Finding the strain along [0001] under uniaxial stress that gives Al2O3 (R3m) a target uniaxial stress

This search looks for the strain along [0001] under uniaxial stress that brings the uniaxial stress of Al2O3 (R3m) to 4.40 GPa, to within 0.90 GPa, using PBEsol calculations in Quantum ESPRESSO. Calculations can be performed at -2.4, -1.2, +1.2 and +2.4 % only.

A first calculation at +2.4 % gives 8.45 GPa. The current value is too high. Since more stretching needs more tensile stress, the next run uses +1.2 %, which gives 4.34 GPa. That lies within the tolerance, which ends the search. Exactly 4.40 GPa would follow at about +1.22 %, by interpolation between the runs.